Calculations with r2SCAN+D3(BJ) in VASP were used to find the pressure at which WMo3Se2S6 (Cm) has a lattice parameter a of 25.3244 Å, within 0.1000 Å. The accessible settings are restricted to 0, 2, 4 and 6 GPa.

The initial run at 0 GPa resulted in 25.6487 Å. So far the result is too high. It is known that pressure usually shortens the lattice parameters. The search therefore moves to 2 GPa. There the value is 25.0128 Å. The search ends without a suitable setting. The neighbouring settings 0 GPa and 2 GPa bracket the target of 25.3244 Å. Both results lie outside the tolerance. The nearer result is 25.0128 Å, obtained at 2 GPa. Linear interpolation places the target at about 1.0 GPa.